To find which of 13 films that contain selenium has an electron affinity of 3.633 eV within 0.050 eV, I calculated the candidates one by one with HSE03 in VASP. Before these calculations, I relaxed all structures with PBEsol. The band gap of each candidate is known from earlier calculations and is listed below.

| candidate | crystal structure | film | band gap (eV) |
|---|---|---|---|
| LaCuSeO(100) | P4/nmm | 4.0 Å | 1.90 |
| GeSnTeSe(11-20) | R3m | 8.3 Å | 0.86 |
| Mg2SeS(11-20) | R-3m | 9.4 Å | 1.76 |
| Be3CdSeS3(11-20) | R3m | 7.2 Å | 3.05 |
| Zn3BeSeS3(11-20) | P3m1 | 7.5 Å | 3.62 |
| SnSe(110) | rock salt | 8.4 Å | 0.95 |
| PbSe(001) | rock salt | 15.3 Å | 0.97 |
| Zn5TeSe2S2(100) | Imm2 | 8.0 Å | 2.30 |
| GaCu2BSe4(100) | I-4 | 10.8 Å | 0.72 |
| ZnHgSe2(11-20) | P3m1 | 8.3 Å | 1.93 |
| Cd2SeS(11-20) | – | 8 Å, Se at the surface | 2.60 |
| Ge2SnSe2S(11-20) | P3m1 | 4.0 Å | 1.42 |
| Pb4SeS3(11-20) | R-3m | 4.2 Å | 2.15 |

In earlier results for films that contain selenium, the ones whose band gap is larger mostly have an electron affinity that is smaller. This trend, which I apply only within films that contain selenium, guided the choice.

1. The first candidate is Be3CdSeS3(11-20), whose electron affinity comes out as 3.060 eV.
2. To raise the result, I turned to Pb4SeS3(11-20), which has a smaller band gap of 2.15 eV. Its result is 2.999 eV.
3. The result for Pb4SeS3(11-20) moved away from the target, contrary to the rule of thumb, so the band gap is clearly not the only factor. I continued the search from here. Since the result falls short of the target, the next candidate has a smaller band gap. I took Ge2SnSe2S(11-20) (1.42 eV) and obtained 3.668 eV.

For Ge2SnSe2S(11-20), I obtain 3.668 eV, which satisfies the target after three runs.